We look for the pressure at which GaB2PN2 (P3m1) has a band gap of 1.339 eV. A result within 0.010 eV of this counts as a match. All runs use HSE06@PBE in GPAW. The crystal structures used here were relaxed beforehand with a different method, PBEsol. The settings available to us are limited to 0, 4, 8, 12 and 16 GPa, so the search has to stay within these values.

The search starts at 4 GPa, where the result is 1.542 eV.

The result is higher than we want, but one run cannot tell us the direction to take. We therefore make a second run at 12 GPa, which gives 1.410 eV.

If we draw a straight line through the last two results, it meets the target at roughly 16.3 GPa. We take the closest available setting, 16 GPa, and get 1.345 eV.

We have reached 1.339 eV within the tolerance, and the search ends here.